**Among crystals of space group Pm-3m that contain carbon, one with the right density of states near the Fermi level**

To find which of 9 crystals of space group Pm-3m that contain carbon reaches a density of states near the Fermi level of 0.29 states/eV per atom, to within 0.04 states/eV per atom, the candidates go through rev-vdW-DF2 calculations in VASP one at a time.

The following table lists the known mean atomic mass of each candidate.

```
candidate  mean atomic mass (u)
Ti3AlC                     36.5
Nb3VC4                     47.2
Zr3VC4                     46.6
Ta3VC4                     80.2
AlFe3C                     41.3
Ta3AlC                    116.4
Ti3VC4                     30.3
HgRu3C                    103.2
Hf3VC4                     79.3
```

The search is guided by earlier results for crystals of space group Pm-3m that contain carbon, in which a higher mean atomic mass usually came with a higher density of states near the Fermi level.

We begin with AlFe3C. Its density of states near the Fermi level comes out as 1.00 states/eV per atom. Since the result is too high, the search turns to Ti3VC4, whose mean atomic mass is lower at 30.3 u. Its result is 0.31 states/eV per atom. That is close enough to the target to end the search, after two runs, with this crystal.